We looked for a crystal among 13 crystals that contain titanium whose refractive index is 2.199, with a tolerance of 0.020. Each candidate was calculated in turn with PBE in VASP.

The table below lists the band gap of each candidate, taken from earlier calculations.

```
candidate       structure  band gap (eV)
TiPtGe       half-Heusler           0.87
KLaTi2O6             Amm2           2.10
CaTiO3                R-3           3.64
K2Li2HfTiN4         I-42m           2.00
TiSiO4               P321           3.54
SrTiO3               Imma           1.88
ZrTiPb2O6              Cm           2.85
TiSiN2O                Cc           2.43
Ba4TiSn3O12         Im-3m           1.92
Sr2ZrTiO6            I4/m           2.60
BaTi2PbO6            Pmm2           2.10
PbTiO3               Amm2           2.17
TiSiN2O              P2_1           2.39
```

Earlier results for crystals that contain titanium show that those with a larger band gap mostly have a lower refractive index. We used this to guide which candidate to try. First we calculated BaTi2PbO6: 2.396. Since this is too high, the next candidate should have a larger band gap. We chose TiSiN2O (P2_1) (2.39 eV) and got 2.192. That is close enough, so this is the one.